Finding the strain along [010] under uniaxial stress that gives Ti2TaVSi4 (Pmmm) a chosen density

At what strain along [010] under uniaxial stress does the density of Ti2TaVSi4 (Pmmm) reach 6.366 g/cm³, to within 0.005 g/cm³? We answer this with calculations using r2SCAN in VASP 6.6.1. We can carry out runs at -1.5, -0.75, 0, +0.75 and +1.5 % and at no other settings.

At -1.5 %, the starting point, the result is 6.408 g/cm³. So far the value is too high. Physics gives a clear hint here: stretching a crystal usually lowers its density. Following that hint, we move to 0 % and obtain 6.354 g/cm³. The target is caught between -1.5 % and 0 %. A run at -0.75 %, in between, gives 6.381 g/cm³. The target of 6.366 g/cm³ lies between the results for -0.75 % and 0 %, two neighbouring settings, but neither result is within the tolerance. The closer of the two is 0 %, with 6.354 g/cm³. A straight line between the two results reaches the target at about -0.33 %.